A screen of crystals of space group C2/m by Young's modulus

The target is a Young's modulus of 330.3 GPa, within 10.0 GPa. There are 15 crystals of space group C2/m to choose from. Candidates are calculated one by one, using PET-MAD-S 1.6+D3(BJ) in UPET. The volume per atom of every candidate is known from earlier calculations. Here they are.

| candidate | volume per atom (Å³) |
|---|---|
| Y6AlGaN8 | 13.018 |
| Rb4PdPtC4 | 25.439 |
| AsPTe3 | 26.884 |
| InSe | 26.880 |
| Sb4Se3S3 | 25.693 |
| YScN2 | 12.908 |
| Y2Sc5N7 | 12.110 |
| Bi2TeSeS | 29.631 |
| BiBr3 | 35.224 |
| Sc4GaN5 | 10.813 |
| ZrHfMo4O16 | 14.595 |
| InS | 22.897 |
| Sr2NbInN4 | 13.947 |
| Bi4Sb2Te9 | 34.354 |
| RbK5F6 | 19.048 |

For crystals of space group C2/m, earlier results link two properties. When the volume per atom is larger, the Young's modulus is mostly lower. The search follows this trend.

Start with Bi4Sb2Te9. The calculation gives 39.3 GPa. That is too low. So the next crystal should have a smaller volume per atom. The choice is Sr2NbInN4, with a volume per atom of 13.947 Å³. It gives 232.4 GPa. The result is below the target. A crystal with a smaller volume per atom is needed. Sc4GaN5 has a volume per atom of 10.813 Å³, and it gives 360.1 GPa. A linear estimate points to a volume per atom of roughly 11.544 Å³. Of the remaining crystals, Y2Sc5N7 is closest, with 12.110 Å³. The calculation gives 353.5 GPa. Too high. The next candidate needs a larger volume per atom. That is Y6AlGaN8, at 13.018 Å³. Its result is 226.2 GPa. Too low. The next candidate needs a smaller volume per atom. That is YScN2, at 12.908 Å³. Its result is 323.6 GPa. This is the crystal we were looking for.